Which crystal, of 14 crystals of space group P3m1, reaches a band gap of 1.48 eV, within 0.07 eV? Candidates are calculated singly with MS2 in GPAW.

Below is the mean nearest-neighbour distance for each candidate, as found in earlier calculations.

| candidate | mean nearest-neighbour distance (Å) |
|---|---|
| SiGe2Sn | 2.4776 |
| AuSbS2 | 2.4459 |
| Al3As2P | 2.4135 |
| In3As2P | 2.5927 |
| In2AsP | 2.5766 |
| Al3AsP2 | 2.3836 |
| Si5Ge | 2.3592 |
| Ga2SbAs | 2.5144 |
| Zn5CdSe2S4 | 2.3643 |
| ScInN2 | 2.1197 |
| AlCuNF | 1.8437 |
| AlB2AsP2 | 2.0339 |
| Ge5Sn | 2.4840 |
| GaInSb2 | 2.6947 |

Earlier results for crystals of space group P3m1 suggest that a larger mean nearest-neighbour distance usually comes with a smaller band gap. The search uses this.

1. Ge5Sn comes first. Its band gap is 0.00 eV.
2. That is too low, so the next candidate has a smaller mean nearest-neighbour distance: ScInN2, at 2.1197 Å. It gives 1.44 eV.

This crystal meets the target of 1.48 eV, and the search ends after two runs.